# Setting the volume per atom of Ir (hcp) by means of biaxial strain in the (0001) plane

This section looks for the biaxial strain in the (0001) plane that gives Ir (hcp) a volume per atom of 14.07 Å³, within 0.03 Å³. All runs use PBE in VASP. Calculations are available only at -3, -2, -1 and 0 %.

The starting point is 0 %. There the value is 14.58 Å³. A result that is too high calls for a change of setting. The change is chosen because stretching a crystal usually gives it more volume. -1 % is taken next. It yields 14.42 Å³.

A linear estimate from the last two runs puts the target near -3.2 %. The closest setting that can be used is -3 %. The run there gives 14.07 Å³. At -3 % the value of 14.07 Å³ lies close enough to 14.07 Å³. The search stops after three runs.